At which biaxial strain in the (10-10) plane does the mean nearest-neighbour distance of AlSb (wurtzite) come to 2.644 Å, to within 0.002 Å? This is answered here by PET-MAD-S 1.6+D3(BJ) calculations using UPET 0.3.1. Calculations are available only at the settings -2.25, -1.5, -0.75 and 0 %.

The search is begun at 0 %, where 2.662 Å is found. So far the value is too high. It is known that stretching a crystal usually moves its atoms apart, and the search is therefore moved to −0.75 %, where 2.653 Å results. The last two runs, joined by a straight line, put the target at roughly −1.50 %. The run is made at −1.5 %, the nearest available setting, and gives 2.643 Å. Agreement with the target within the tolerance is reached, and the search is closed, three runs having been made.